Task: find the pressure at which the lattice parameter b of In2Ag4SnSb (Pmm2) reaches 6.03 Å, within 0.01 Å. Calculations with PBE in VASP. Runs are available only at 0, 1.5, 3, 4.5 and 6 GPa.

The first calculation, at 0 GPa, gives 6.13 Å.

Because pressure usually shortens the lattice parameters, a value that is too high calls for a step toward 1.5 GPa. Run at 1.5 GPa: 6.07 Å.

A line through the last two results gives about 2.5 GPa. Nearest setting is 3 GPa, result 6.03 Å.

The result is close enough to 6.03 Å. Search ends.